Screening crystals that contain magnesium by formation energy

We are looking for a crystal among 13 crystals that contain magnesium whose formation energy is -0.453 eV/atom, give or take 0.100 eV/atom. Each candidate is calculated separately with PBE in Quantum ESPRESSO.

The table below lists the volume per atom of each candidate, taken from earlier calculations.

\begin{tabular}{lrr}
\hline
candidate & structure & volume per atom (Å³) \\
\hline
MgVPBr & P4/mmm & 19.2 \\
MgCu2 & I4/mmm & 14.3 \\
MgCdGe2O6 & R3 & 10.9 \\
MgCd4O5 & R-3m & 12.9 \\
Ba3CaMg2B3O9F3 & R3 & 14.5 \\
MgCd3 & R-3m & 22.3 \\
MgSc2SiO6 & P-6m2 & 11.0 \\
MgAu & CsCl type & 18.0 \\
MgSiN2 & Pna2\_1 & 10.9 \\
Sr2CaMgF8 & I4/mmm & 14.4 \\
Cs2Mg3SeN2 & P6/mmm & 33.4 \\
MgZrTa2O8 & Cm & 13.0 \\
MgSnP2 & R3m & 25.7 \\
\hline
\end{tabular}

Among crystals that contain magnesium, a larger volume per atom mostly goes with a higher formation energy, according to earlier results. That helps us decide which candidate to try.

The search begins with MgSnP2. Its formation energy is -0.264 eV/atom. Since the result is too high, the next candidate should have a smaller volume per atom. We take MgVPBr (19.2 Å³) and get -0.317 eV/atom. That is too high, so we move to a crystal with a smaller volume per atom: MgAu, at 18.0 Å³. It gives -0.606 eV/atom. The search stops here with no hit. Judging from the results and the selection rule, the volume per atom of the wanted crystal should lie between 18.0 Å³ and 19.2 Å³, and no candidate left on the list has a volume per atom in that window. For reference, the nearest value came from MgVPBr: -0.317 eV/atom.